# Selecting among crystals that contain boron by band gap

Which of 14 crystals that contain boron has a band gap of 4.331 eV, within 0.200 eV? The band gap is calculated for one candidate at a time with PBEsol in VASP 6.6.1. The candidates and their known mean atomic masses appear in the table.

| candidate | structure | mean atomic mass (u) |
|---|---|---|
| AlIn2BSb4 | Cm | 94.3 |
| CsKB6H6 | F-43m | 17.4 |
| InB3P2N2 | Cm | 29.7 |
| B3AsN2 | I-4m2 | 22.6 |
| AlGaB2O6 | R32 | 21.4 |
| Al2InBSbP3 | Pmm2 | 49.3 |
| ScAl2BN4 | P-42m | 20.7 |
| GaInB2N4 | Pm | 32.8 |
| NiB | Pnma | 34.8 |
| AlB4P5 | Cm | 22.5 |
| MgCdB4H16 | Cmm2 | 8.9 |
| Sc6SnB2Sb | P4/mmm | 53.2 |
| ScInB2O6 | R-3 | 27.7 |
| Pt4BC | I4/mmm | 133.9 |

Among crystals that contain boron, a higher mean atomic mass has in earlier results mostly gone together with a smaller band gap. The search draws on this tendency.

The first candidate is Sc6SnB2Sb. Its band gap comes out as 0.000 eV.

Since the value is too low, the next candidate should have a lower mean atomic mass. For CsKB6H6 (17.4 u), the result is 4.521 eV.

With this result the target is met within the tolerance. This crystal is the answer, and the search took two runs.